This section determines the pressure at which the density of Lu6CdAu (Pm-3) reaches 11.6 g/cm³, within 0.1 g/cm³. The question is answered by calculations with PET-OMat-S in UPET. Only the settings 0, 2, 4 and 6 GPa are accessible to calculation.

The first run, at 0 GPa, gives 10.8 g/cm³. It is known that pressure raises the density. As the value at this stage is too low, the search proceeds to 4 GPa, which gives 11.6 g/cm³. This agrees with the target within the tolerance, so no further calculation is required.